This part of the data set asks which of 9 crystals that contain platinum has a maximum zone-centre phonon frequency without LO shift of 214.15 cm⁻¹, within 8.00 cm⁻¹. The maximum zone-centre phonon frequency without LO shift is calculated for one candidate at a time with GAM in VASP. Earlier calculations give the volume per atom for every candidate, as shown in the following table.

| candidate | volume per atom (Å³) |
|---|---|
| NbPt2 (I4/mmm) | 16.512 |
| NiPt2Sn (P4/mmm) | 15.609 |
| TaPt2 (I4/mmm) | 16.410 |
| TaPt (CsCl type) | 17.052 |
| Pt2W (I4/mmm) | 15.653 |
| Pt2Mo (I4/mmm) | 15.727 |
| AlCuPt2 (I4/mmm) | 14.216 |
| NbPt (CsCl type) | 17.182 |
| PtSi2 (fluorite) | 15.589 |

Among crystals that contain platinum, earlier results suggest that the maximum zone-centre phonon frequency without LO shift mostly falls as the volume per atom rises. The search uses this to choose the next candidate. The search starts with NbPt2, whose maximum zone-centre phonon frequency without LO shift turns out to be 189.22 cm⁻¹. That is below the target. The next candidate therefore has a smaller volume per atom: TaPt2, at 16.410 Å³, which gives 175.10 cm⁻¹. TaPt2 did not follow the rule of thumb: its result lies further from the target. The volume per atom is therefore not all that matters. The search goes on. To bring the result up, the search picks a crystal with a smaller volume per atom: Pt2Mo (15.727 Å³). It gives 182.70 cm⁻¹. The last result is too low, so a crystal with a smaller volume per atom is next: NiPt2Sn, whose volume per atom is 15.609 Å³. It gives 209.27 cm⁻¹. This crystal meets the target of 214.15 cm⁻¹, which ends the search.